The question for AlAs (zinc blende) is at which share of Al replaced by B its entropy at 298 K reaches 25.36 J/(K·mol of atoms), within 0.60 J/(K·mol of atoms). We answer it with PET-OMAD-S calculations in UPET 0.3.1. The calculations can be done at 0, 25, 50, 75 and 100 % and at no other settings.

Our first calculation was done at 100 %. It gives 16.49 J/(K·mol of atoms). The first run already used the setting at the end of the range, and its value came out too low. Only settings on one side remain, so the next run used 75 %, which gave 20.03 J/(K·mol of atoms). Since the last step did not go far enough, the next setting is 50 %, further in the same direction, with a result of 23.07 J/(K·mol of atoms). The last two runs define a straight line that crosses the target at about 31 %. At 25 %, the closest setting we can use, the result is 25.72 J/(K·mol of atoms). This result is inside the tolerance, so the search is complete.

Here is the full list of runs described in this section, in the order in which they were carried out.

\begin{tabular}{lr}
\hline
share replaced (\%) & entropy at 298 K (J/(K·mol of atoms)) \\
\hline
100 & 16.49 \\
75 & 20.03 \\
50 & 23.07 \\
25 & 25.72 \\
\hline
\end{tabular}